Progress on a search of crystals of space group P3m1 that contain arsenic by elastic constant C11

Among 12 crystals of space group P3m1 that contain arsenic, we want one with an elastic constant C11 of 110 GPa, accepting a deviation of up to 7 GPa. The candidates are run one by one with PBEsol in VASP.

Below are the values of mean nearest-neighbour distance for all candidates, as obtained in earlier calculations.

| candidate | mean nearest-neighbour distance (Å) |
|---|---|
| AlGa5As2N4 | 2.020 |
| GaB2As3 | 2.125 |
| AlInAs2 | 2.511 |
| B4Sb2AsP | 2.097 |
| Ga2BiAs | 2.534 |
| Al2BAs2P | 2.236 |
| B3BiSbAs | 2.176 |
| ZnGeAsP | 2.346 |
| InB2As3 | 2.160 |
| B2SbAs | 2.121 |
| Al2GaSb2As | 2.563 |
| Al6AsP5 | 2.374 |

We let earlier results guide the search. For crystals of space group P3m1 that contain arsenic, those with a larger mean nearest-neighbour distance have mostly shown a lower elastic constant C11.

A first run for AlGa5As2N4 yields 189 GPa. That is too high, so the next candidate should have a larger mean nearest-neighbour distance. We chose Al2BAs2P, whose mean nearest-neighbour distance is 2.236 Å, and it gives 156 GPa. A linear estimate from the two most recent results gives a mean nearest-neighbour distance of about 2.537 Å. The nearest remaining crystal is Ga2BiAs, with 2.534 Å, and it gives 85 GPa. Drawing a straight line through the last two results, we expect the target at a mean nearest-neighbour distance of roughly 2.429 Å. Al6AsP5, with 2.374 Å, is the nearest remaining candidate and gives 153 GPa. From a linear estimate through the last two points, the target corresponds to a mean nearest-neighbour distance near 2.475 Å. The closest candidate left is AlInAs2, at 2.511 Å, which yields 108 GPa. That matches the target of 110 GPa within the tolerance, and the search ends after five runs.